**Tuning the density of SiSn (zinc blende) by biaxial strain in the (111) plane**

This search seeks the biaxial strain in the (111) plane for which SiSn (zinc blende) has a density of 4.422 g/cm³, with a tolerance of 0.007 g/cm³. Each run is a GFN1-xTB calculation performed in tblite. Within this study, a crystal can be evaluated at -0.75, 0, +0.75 and +1.5 % only.

At 0 %, the initial calculation yields 4.436 g/cm³. So far the value is too high. It is known that stretching a crystal usually lowers its density. The search therefore moves to +1.5 %, and the result is 4.362 g/cm³. Since the target falls between the values obtained at 0 % and +1.5 %, an intermediate setting, +0.75 %, is chosen next. This yields 4.400 g/cm³. The adjacent settings 0 % and +0.75 % enclose the target of 4.422 g/cm³ between their results, and no further setting lies between them. Neither result is within the tolerance. The closest result is that of 0 %, 4.436 g/cm³, and a straight line between the two reaches the target near +0.29 %.